**Screening crystals that contain bismuth for a target density**

We have 11 crystals that contain bismuth and want one whose density is 6.4 g/cm³, give or take 0.2 g/cm³. The density is calculated with SevenNet 0.13.0 at the SevenNet-0 level, one crystal at a time. Before we start, here is the mean atomic mass of each candidate, which is known in advance.

\begin{tabular}{lr}
\hline
candidate & mean atomic mass (u) \\
\hline
Ba2YBiO6 (Fm-3m) & 66.85 \\
Fe2BiSbO6 (Cm) & 53.84 \\
NaBiF6 (Fm-3m) & 43.24 \\
KBi2 (cubic Laves) & 152.35 \\
Cd2Bi (P6\_3/mmc) & 144.60 \\
TaSn2BiO6 (R-3) & 72.33 \\
AlGa2BiO6 (Cm) & 47.14 \\
La2BiO2 (I4/mmm) & 103.76 \\
Ca3BiN (Pm-3m) & 68.64 \\
Bi4IBr3O4 (Pm) & 105.54 \\
GaCo4Bi (P-6m2) & 85.74 \\
\hline
\end{tabular}

Among crystals that contain bismuth, a higher mean atomic mass has mostly gone with a higher density in earlier results, and this helps us decide what to try next.

1. The first candidate is Ba2YBiO6. Its density comes out as 6.7 g/cm³.
2. We are above the target, so we go to Fe2BiSbO6, whose mean atomic mass is lower at 53.84 u. This gives 6.3 g/cm³.

This is within the tolerance, so this crystal is the one we were looking for.